Looking for the share of Ba replaced by Sr that puts the volume per atom of Ba (bcc) at 51.224 Å³ to within 0.400 Å³, using PBEsol calculations in VASP 6.6.1. The available settings are limited to 0, 25, 50, 75 and 100 %, and the answer must be sought among these.

We started at 0 % and got 58.144 Å³.

Since the first run already used an extreme setting and its value was too high, the search can only move one way. 25 % is next and gives 56.319 Å³.

A straight line through the last two runs hits the target at about 95 %. The nearest available setting is 100 %, which gives 50.977 Å³.

This falls within the tolerance of the target, and the search ends after three runs.

Here are all the runs from above, in the order they were made:

```
share replaced (%),volume per atom (Å³)
0,58.144
25,56.319
100,50.977
```